# Setting the biaxial strain in the (001) plane to get the target in-plane stress for Y2Sc3N5 (C2/m)

I wanted to find the biaxial strain in the (001) plane at which Y2Sc3N5 (C2/m) has an in-plane stress of 2.6 GPa (tolerance 0.6 GPa), so I ran VASP 6.6.1 with PBE at several settings. The settings available to me are -1.5, -0.75, +0.75 and +1.5 %, and nothing in between.

At -0.75 %, the first result was -3.1 GPa. The last result was too low, and since more stretching needs more tensile stress, +1.5 % was the sensible next setting. That run gave 5.5 GPa. A linear estimate from the two latest runs gives about +0.74 %. The nearest available setting is +0.75 %, and there the result was 2.9 GPa. Close enough to the target, so I stopped here.